We are looking for a volume per atom of 11.76 Å³, within 0.60 Å³, among 12 crystals of space group Pm-3m that contain oxygen. The volume per atom is calculated for one crystal at a time, with PBE in VASP 6.6.1. The table below gives the mean atomic mass of each candidate, which is known beforehand.

```
candidate  mean atomic mass (u)
Cs3LuO3                      89
Ta3SiO4                      79
Al3BiO                       61
LiAl3O                       21
Zn3PbO                       84
Li3TiO3                      17
Pr4O                        116
In3O2                        75
ZnO                          41
Li3BrO                       23
Tm3ZrO                      123
Be3GeO                       23
```

Earlier results for crystals of space group Pm-3m that contain oxygen show that those with a higher mean atomic mass mostly have a larger volume per atom. We use this to guide the choice.

1. First up is Zn3PbO, with a result of 17.27 Å³.
2. That's above the target. Next is ZnO, whose mean atomic mass is lower at 41 u, and it gives 11.61 Å³.

That matches the target of 11.76 Å³, so the search ends with this crystal.